The target for In5SbP4 (R3m) is an in-plane stress of 1.12 GPa, within 0.20 GPa. The setting to find is the biaxial strain in the (11-20) plane, and PBEsol calculations in VASP 6.6.1 are used for it. Calculations can be done at -2, -1, +1 and +2 % and at no other setting.

A first run at -1 % comes out at -1.05 GPa. We are too low at the moment. Since more stretching needs more tensile stress, +2 % is the sensible next step. It comes out at 2.14 GPa. Going by a straight line through the last two results, the target should be near +1.0 %. At +1 %, the nearest setting, we get 1.03 GPa. That is within the tolerance, so the search stops here.